This section records a search for the pressure that brings the volume per atom of ZnO (wurtzite) to 11.629 Å³, with a tolerance of 0.030 Å³. All runs use Tersoff in LAMMPS 22 Jul 2025. Calculations are available only at the following settings: 0, 2, 4, 6 and 8 GPa.

At 0 GPa, the first run yields 11.792 Å³. It is known that pressure lowers the volume per atom. With the current value too high, the next run therefore uses 4 GPa and returns 11.490 Å³. A straight line through the last two runs reaches the target at about 2.2 GPa. The nearest available setting is 2 GPa, which gives 11.636 Å³. This value is acceptable, being within the tolerance, and the search concludes with three runs in all.

The following table gives each of these runs in turn, in the order in which they were carried out.

| pressure (GPa) | volume per atom (Å³) |
|---|---|
| 0 | 11.792 |
| 4 | 11.490 |
| 2 | 11.636 |